### Screening crystals of space group I-4m2 by band gap

Goal: a band gap of 1.38 eV, to within 0.10 eV. The candidates are 12 crystals of space group I-4m2. LDA calculations in GPAW are run for one at a time. All structures come from an earlier relaxation with PBEsol. The mean atomic mass of each candidate is already known:

```
candidate  mean atomic mass (u)
Si2Ge2SnC                 55.36
HfSi2SnO8                 40.11
MgHg2S3                   86.94
Ge2Pb3C                  129.81
Ga3Sb2P                   80.61
Hf2SiGeO8                 48.81
Zn3Te2S                   80.57
AlB2SbP2                  38.72
GeBiSbSe4                102.75
GaIn2Sb3                 110.77
MgZn2O3                   33.84
YNbO4                     40.97
```

Earlier results for crystals of space group I-4m2 show a trend. Those with a higher mean atomic mass mostly have a smaller band gap. This guides the choice. The first candidate is Zn3Te2S. Its band gap comes out at 0.92 eV. Below target, so the search turns to a lower mean atomic mass. Si2Ge2SnC has 55.36 u and gives 0.00 eV. The result for Si2Ge2SnC moved away from the target. The rule of thumb failed here. Mean atomic mass is not all that counts. The search goes on. MgZn2O3 follows, as its mean atomic mass of 33.84 u is lower and the last result was too low. The result is 1.42 eV. It meets the tolerance. This crystal is the answer, found after three runs.